# Searching crystals that contain yttrium for a given degree of spin polarisation near the Fermi level

This search goes through 15 crystals that contain yttrium for a degree of spin polarisation near the Fermi level of 101.23 %, within 4.00 %. PBE calculations in CP2K 2026.2 treat one candidate at a time. Before these calculations, each structure was relaxed with PBEsol. The table lists the known mean atomic mass for each candidate.

```
candidate         structure  mean atomic mass (u)
LaYV2O6               P-3m1                 42.57
YZrFe4                F-43m                 67.25
YFe2            cubic Laves                 66.87
BaYCrCuO5              P4mm                 46.86
YScFe4                F-43m                 59.54
YNbFe4                F-43m                 67.53
YVO3       cubic perovskite                 37.57
YTiAl2O6             P4/mmm                 28.67
YHfFe4                F-43m                 81.80
YTiO3                  R-3c                 36.95
YFeO3      cubic perovskite                 38.55
BaYMnCuO5              P4mm                 47.19
YCrGe2                 Cmcm                 71.54
YNi5                 P6/mmm                 63.73
YTiAl2O6                R32                 28.67
```

The choice is guided by earlier results for crystals that contain yttrium: where the mean atomic mass is higher, the degree of spin polarisation near the Fermi level is mostly lower.

1. YFeO3 comes first. Its degree of spin polarisation near the Fermi level is 67.21 %.
2. The result falls short of the target, so a crystal with a lower mean atomic mass follows. YTiAl2O6 (P4/mmm), with 28.67 u, gives 99.94 %.

A match. Search finished after two runs.